# Band gap of Ga2SeS (P-6m2) as a function of strain along [1-100] under uniaxial stress

At which strain along [1-100] under uniaxial stress does the band gap of Ga2SeS (P-6m2) reach 1.128 eV, within 0.009 eV? We answer this with PBE+D3(BJ) calculations in GPAW. Runs are only possible at the settings -2.4, -1.6, -0.8 and 0 %.

The first run, at 0 %, gives 0.992 eV. Since the first run already sat at the end of the range and fell short of the target, only settings on one side are left. Next is -0.8 %: 1.063 eV.

A straight line through the two latest runs hits the target near -1.53 %, so the next run is at -1.6 %. It gives 1.130 eV. The result lies within the tolerance, and the search ends after three runs.